**Exercise: a search through crystals that contain niobium for a chosen formation energy**

We have 11 crystals that contain niobium and want the one with a formation energy of -1.208 eV/atom, allowing 0.060 eV/atom. The formation energy is calculated with PBE in SIESTA 5.4.2 for one candidate at a time. Before starting, here is the mean atomic mass of every candidate:

```
candidate      structure  mean atomic mass (u)
TaNbP2                Cm                  84.0
Ta5NbCN2              P1                 115.3
Nb5MoN6             Amm2                  53.7
NbMo2               Fmmm                  94.9
NbNiSi      half-Heusler                  59.9
NbCrW2P2            P4mm                  95.8
TaNb4P5             R-3m                  70.7
TiNbN               P3m1                  51.6
Hf3Nb3CN5           P2/m                  74.7
Zr3Hf2NbN6          P3m1                  67.3
Nb2Cd2O7           Fd-3m                  47.5
```

We pick candidates with one trend in mind. In earlier results for crystals that contain niobium, a higher mean atomic mass mostly came with a higher formation energy.

We start with NbMo2. Its formation energy is -0.069 eV/atom. Since we are above the target, we move to a lower mean atomic mass and try NbNiSi, with a mean atomic mass of 59.9 u. This gives -0.375 eV/atom. Too high. Next is Nb2Cd2O7, whose mean atomic mass is lower, at 47.5 u. Its result is -2.178 eV/atom. A linear estimate gives a mean atomic mass of about 54.2 u for the target. The nearest remaining candidate is Nb5MoN6 (53.7 u), which gives -1.183 eV/atom. That is close enough to the target of -1.208 eV/atom, so the search ends with this crystal after four runs.